### Finding the right Debye temperature among crystals of space group Amm2 that contain tin

Goal: find which of 13 crystals of space group Amm2 that contain tin has a Debye temperature of 136.0 K, within 20.0 K. We calculate the Debye temperature one candidate at a time with MACE-MPA-0 in MACE 0.3.16. For guidance, the mean atomic mass of each candidate, already known:

```
candidate      mean atomic mass (u)
Li8ZrSnO8                        22
Ge3SnPb3C                       121
Ca3Ti2SnO9                       32
CaTi2SnO6                        35
Mn3Au3Sn2                       124
Li8TiSnO8                        19
ScTaSn2O6                        56
Mn5NiGeSn                        66
SrTi2SnO6                        40
Li8SiSnO8                        18
Mn2Cu4PtSnS8                     58
La3Rh3SnSb2                     121
Zn2Cu4GeSnSe8                    76
```

For crystals of space group Amm2 that contain tin, past results show mean atomic mass and Debye temperature mostly moving in opposite directions: a higher mean atomic mass, a lower Debye temperature. That steers the search.

1. Starting with Li8ZrSnO8: 517.9 K.
2. Too high, so we chose Ge3SnPb3C, with a higher mean atomic mass of 121 u. It gives 169.5 K.
3. The last result is above the target, so the search moves to a higher mean atomic mass. Mn3Au3Sn2, with 124 u, gives 142.2 K.

This one fits 136.0 K within the tolerance, so the search ends here after three runs.